The search determines the biaxial strain in the (0001) plane at which the density of TaW2MoN4 (P3m1) reaches 11.91 g/cm³ to within 0.02 g/cm³, using PBEsol calculations in VASP 6.6.1. The runs are restricted to -1.2, 0, +1.2 and +2.4 %.

A first calculation at 0 % yields 12.21 g/cm³.

The result is too high, and because stretching a crystal usually lowers its density, the correction points toward +2.4 %. The run there gives 11.90 g/cm³.

The result matches the target of 11.91 g/cm³ within the tolerance, so the search ends after two runs.